## A crystal with a chosen Young's modulus among crystals that contain cadmium

The question was which of 11 crystals that contain cadmium comes to a Young's modulus of 67 GPa, within 2 GPa. I calculated the Young's modulus one candidate at a time with SevenNet-l3i5 in SevenNet.

Earlier calculations give the formation energy for every candidate, and I have collected these in the following table.

| candidate | structure | formation energy (eV/atom) |
|---|---|---|
| Cd6TeSe2S3 | Cm | −0.59 |
| Cd4Te3Se | P-43m | −0.50 |
| Cd4CCl4 | I4/mmm | −0.34 |
| Cd2Ge2Bi2AsP | P1 | 0.05 |
| MgCd2Hg3S6 | P3m1 | −0.51 |
| Cd3SiO | Pm-3m | 0.00 |
| RbKCd2F6 | Fm-3m | −2.49 |
| Ca2ZnCdSe4 | P4/mmm | −1.17 |
| Cd2GeSnO6 | R3 | −1.36 |
| Cd3HgTe2S2 | Cm | −0.41 |
| Cd4TeSe3 | P3m1 | −0.57 |

Earlier results for crystals that contain cadmium show that those with a higher formation energy mostly have a lower Young's modulus, and I used this to guide the choice.

For Cd3SiO, the first one I calculated, the result was 28 GPa. Being too low, the result pointed to a crystal with a lower formation energy. That was Cd4TeSe3, at −0.57 eV/atom, with a result of 34 GPa. This was too low, which called for a lower formation energy. I chose Cd2GeSnO6 at −1.36 eV/atom, and the result was 182 GPa. From a straight line through the last two results I estimated a formation energy of about −0.75 eV/atom, and Cd6TeSe2S3, at −0.59 eV/atom, was the closest one still untried. Its result was 38 GPa. The value fell short, so I went on to Ca2ZnCdSe4, whose formation energy of −1.17 eV/atom is lower. It came out at 68 GPa. This is therefore the crystal the search was meant to find, reached after five runs.